## Which of the crystals that contain antimony has the maximum zone-centre phonon frequency without LO shift we want

The goal: among 12 crystals that contain antimony, find a maximum zone-centre phonon frequency without LO shift of 180 cm⁻¹. Within 7 cm⁻¹ is fine. The maximum zone-centre phonon frequency without LO shift comes from r2SCAN+D3(BJ), run in VASP, candidate by candidate.

For each candidate we already know the mean atomic mass. Here it is:

```
candidate	structure	mean atomic mass (u)
SbI3	P6_3	126
AlSb	zinc blende	74
Al3Sb2As	I-4m2	67
AlGaIn2Sb4	P3m1	102
InAlSb2	P-4m2	96
GaSb	zinc blende	96
BiSbTe2Se	P2/m	133
Al3BSb2As2	Amm2	61
In3Sb2P	Imm2	103
GaInSb2	P3m1	107
BiSb7	R3m	133
Ga3SbAsP	Imm2	73
```

For crystals that contain antimony, a higher mean atomic mass mostly goes with a lower maximum zone-centre phonon frequency without LO shift. That is what earlier results show. So it guides our choice.

The first run is GaInSb2, and it gives 212 cm⁻¹. Too high. So next we want a higher mean atomic mass. That's SbI3, at 126 u. It gives 176 cm⁻¹. Good. This is the crystal we wanted.